Among 15 crystals that contain zinc, which reaches a volume per atom of 11.4 Å³ to within 0.6 Å³? SIESTA 5.4.2 calculations with vdW-DF-cx, one candidate at a time, will tell.

The candidates and their known mean atomic mass:

| candidate | mean atomic mass (u) |
|---|---|
| ZnS (wurtzite) | 48.72 |
| ZnSn3O4 (P4mm) | 60.69 |
| ZnSnP2 (I-42d) | 61.51 |
| Zn3Cd5Se7S (R3m) | 83.94 |
| ZnGeO2 (Cmc2_1) | 42.50 |
| Ta3Zn (Pmm2) | 152.06 |
| MgZnO2 (Fmm2) | 30.42 |
| V3Zn (Pmm2) | 54.55 |
| ZnCd2SeS2 (Imm2) | 72.22 |
| Zn2Sn3O5 (R-3m) | 56.69 |
| MgZn2CdO4 (Amm2) | 41.43 |
| ZnPbS2 (Cm) | 84.17 |
| HgZnTe2 (R-3m) | 130.29 |
| Cs4ZnHgCl8 (Pm) | 77.23 |
| ZnAu (CsCl type) | 131.18 |

In earlier results for crystals that contain zinc, mean atomic masses and volumes per atom mostly rise together: a higher mean atomic mass, a larger volume per atom. The selection follows this trend. Zn2Sn3O5 comes first and gives 13.5 Å³. Since that is too high, ZnGeO2, with a lower mean atomic mass of 42.50 u, is next. Result: 11.7 Å³. It meets the target 11.4 Å³, and the search ends with this crystal.